# Which of the crystals of space group P-6 has the wanted elastic constant C33?

I have 12 crystals of space group P-6 to choose from and want one with an elastic constant C33 of 275.9 GPa, within 10.0 GPa. The elastic constant C33 is calculated with MACE-MPA-0 in MACE 0.3.16, candidate by candidate. The following table lists the volume per atom for every candidate, as known from earlier calculations.

```
candidate    volume per atom (Å³)
Hf3Co3SiGe2                  15.0
Ta3Pt3SiGe2                  15.9
Ta2VN3                       10.5
Zr3Co3SiGe2                  15.4
Ta2MoN3                      11.0
Ta2WN3                       10.8
Pd3Ru3Si2Ge                  14.2
Co3Mo3SiGe2                  13.0
LaCeBr6                      31.8
Ti3Co3SiGe2                  13.5
Mn3Pt3SbP2                   16.0
Ta3Ru3SiGe2                  15.4
```

Among crystals of space group P-6, a larger volume per atom mostly goes with a lower elastic constant C33, as earlier results show. This tells me which candidate to try.

First I calculate Mn3Pt3SbP2, which gives 130.6 GPa.

The result lies below the target. Next I take Ta2VN3, with a smaller volume per atom of 10.5 Å³, and obtain 437.2 GPa.

The linear estimate from the last two results is a volume per atom of about 13.4 Å³. Among the remaining crystals, Ti3Co3SiGe2 with 13.5 Å³ is nearest, and its result is 249.7 GPa.

A straight line through the last two results puts the target at a volume per atom of about 13.1 Å³. Of the crystals left, Co3Mo3SiGe2 comes nearest, with 13.0 Å³, and it gives 276.2 GPa.

So this is the crystal the search was after, and I stop here.